The task is to find, among 12 films that contain titanium, one with a work function of 3.215 eV, within 0.060 eV. Candidates are calculated one by one with PBE in VASP 6.6.1.

The table lists the mean nearest-neighbour distance of each candidate from earlier calculations.

| candidate | crystal structure | film | mean nearest-neighbour distance (Å) |
|---|---|---|---|
| Ti3TeS2(10-10) | – | 8 Å, Te at the surface | 2.4614 |
| TiAlAs(010) | Fdd2 | 4.4 Å | 2.5735 |
| Ti5C2N3(010) | Immm | 6.4 Å | 2.0808 |
| HfTiN(100) | Pmn2_1 | 7.9 Å | 2.0641 |
| Ti4Al2CN(10-10) | P-3m1 | 7.9 Å | 2.2289 |
| TiCoCu2(110) | Pmmm | 4.3 Å | 2.4091 |
| TiAg(0001) | – | 9 Å, Ag at the surface | 2.8200 |
| Ti2Al(11-20) | – | 9 Å, Al at the surface | 2.7943 |
| Ti2PtIrSi4(010) | – | 13 Å, Ir at the surface | 2.4833 |
| Zr3TiN2(010) | Amm2 | 11.5 Å | 2.1782 |
| TiNi4W(100) | C2/m | 15.7 Å | 2.5444 |
| TiSi2(001) | Fddd | 10.7 Å | 2.5202 |

The choice is guided by earlier results. For films that contain titanium, a larger mean nearest-neighbour distance mostly means a larger work function.

We start with TiAlAs(010), which gives 3.932 eV.

This is too high. The next candidate should have a smaller mean nearest-neighbour distance. Zr3TiN2(010), at 2.1782 Å, gives 3.352 eV.

A straight line through the last two results puts the target at a mean nearest-neighbour distance of about 2.0848 Å. Of the remaining candidates, Ti5C2N3(010) comes nearest, at 2.0808 Å. It gives 3.326 eV.

Too high. Next comes HfTiN(100), whose mean nearest-neighbour distance is smaller at 2.0641 Å. Its result is 3.223 eV.

Its result lies within the tolerance of the target value, 3.215 eV. This crystal is the one sought.